## Maximum zone-centre phonon frequency without LO shift across crystals of space group Imm2: finding a suitable candidate

Target: a maximum zone-centre phonon frequency without LO shift of 240.2 cm⁻¹, within 20.0 cm⁻¹. Candidates: 10 crystals of space group Imm2. Method: PET-OMat-S+D3(BJ) in UPET, one crystal per run. The table below lists the bulk modulus of each candidate, taken from earlier calculations.

| candidate | bulk modulus (GPa) |
|---|---|
| W2TeSe3 | 53 |
| Zn2HgSe2S | 60 |
| YScInN3 | 173 |
| Zn2BeSe2S | 73 |
| WMo3S8 | 60 |
| Cd2HgTe2S | 44 |
| AlGa4In2N7 | 162 |
| GaB3P2N2 | 56 |
| Zr3Si3N8 | 156 |
| AlGa4In2Sb7 | 48 |

Earlier results for crystals of space group Imm2 show that those with a higher bulk modulus mostly have a higher maximum zone-centre phonon frequency without LO shift. We use this to guide the choice of the next candidate.

First up is AlGa4In2N7, with a calculated maximum zone-centre phonon frequency without LO shift of 706.9 cm⁻¹. To bring the value down toward the target, we try a lower bulk modulus. Zn2HgSe2S, at 60 GPa, gives 275.0 cm⁻¹. According to a straight line through the two most recent results, the target corresponds to a bulk modulus of about 52 GPa. The candidate closest to this value is W2TeSe3, with 53 GPa, and it produces 299.2 cm⁻¹. W2TeSe3 went the wrong way, contrary to the rule of thumb. Clearly the bulk modulus does not decide everything here, and we carry on. To bring the value down toward the target, we try a lower bulk modulus. Cd2HgTe2S, at 44 GPa, gives 237.1 cm⁻¹. This is close enough to the target, and the search among the candidates ends here after four runs.